# Finding the biaxial strain in the (100) plane at which SiO2 (Ama2) has the desired density

The question is at which biaxial strain in the (100) plane the density of SiO2 (Ama2) reaches 2.19 g/cm³, within 0.01 g/cm³. I answered it with PBEsol calculations in VASP. Runs are restricted to the following settings: -2, -1, 0, +1 and +2 %.

The first run is at −2 % and gives 2.23 g/cm³. So far the value is too high. The next setting follows from the fact that stretching a crystal usually lowers its density, which points to −1 %. Its result is 2.19 g/cm³. The search ends at −1 %, where the value of 2.19 g/cm³ meets the target. It needed two runs.